Target: volume per atom of 11.209 Å³ for AlGa2AsN4 (P-4m2), within 0.030 Å³. Setting to vary: pressure. Calculations with LDA in the unnamed code. Settings are limited to 0, 3, 6, 9 and 12 GPa. Other values cannot be run.

Initial setting 0 GPa. Got 11.764 Å³. So far the value is too high. We know that pressure lowers the volume per atom. That points to 3 GPa, which gives 11.568 Å³. By a straight line through the last two points, the target lies at about 8.5 GPa. The run at 9 GPa, the closest setting available, gives 11.228 Å³. The result is within the tolerance. The search is finished after three runs.

Table of runs, in order:

```
pressure (GPa),volume per atom (Å³)
0,11.764
3,11.568
9,11.228
```